**The film height of Pt2Se3S (single layer) as a function of biaxial strain in its plane**

We seek the biaxial strain in its plane that brings the film height of Pt2Se3S (single layer) to 2.627 Å. The tolerance is 0.010 Å. Calculations use PBE in VASP. Calculations are available only at 0, +1.2, +2.4 and +4.8 %.

The first run, at 0 %, gives 2.696 Å. The search began at an end of the available settings. That result exceeds the target. The next candidate is +1.2 %, on the only side left. It yields 2.647 Å.

The value moved the right way but not far enough. Going on to +2.4 % gives 2.598 Å. Results for +1.2 % and +2.4 % enclose the target of 2.627 Å. These settings are neighbours, and both miss the tolerance. The best result is 2.647 Å, for +1.2 %. Interpolating linearly gives an estimate of about +1.7 %.